### Determination of the pressure that yields a target volume per atom in ZrPt3Si3Ge (Pm)

Using GPAW 26.7.0 at the PBEsol level, we search for the pressure at which the volume per atom of ZrPt3Si3Ge (Pm) equals 15.1 Å³ within 0.1 Å³. The set of settings at which runs were possible comprises 0, 4, 8 and 12 GPa and no others.

At 0 GPa, the first result is 15.8 Å³. The current value is too high. As pressure lowers the volume per atom, the appropriate next setting is 4 GPa, for which the calculation returned 15.4 Å³. From a linear estimate through the last two points, the target is expected near 7.0 GPa. We therefore run at 8 GPa, the closest available setting, and obtain 15.1 Å³. This falls within the tolerance, and the search is accordingly concluded.